I want to find the pressure at which AlGa2BN4 (P3m1) has a density of 5.08 g/cm³, to within 0.01 g/cm³. The runs use PBEsol in VASP 6.6.1. For reference, the settings that can be run are 0, 2, 4, 6 and 8 GPa. Values in between cannot be computed directly.

Starting at 0 GPa, the calculation gives 4.95 g/cm³. The value so far is too low. Since pressure raises the density, the next run moves to 2 GPa, which gives 4.99 g/cm³. Linearly, the last two runs point to about 6.5 GPa. The run at 6 GPa, as close as the settings allow, gives 5.08 g/cm³. With this result inside the tolerance, the search is complete after three runs.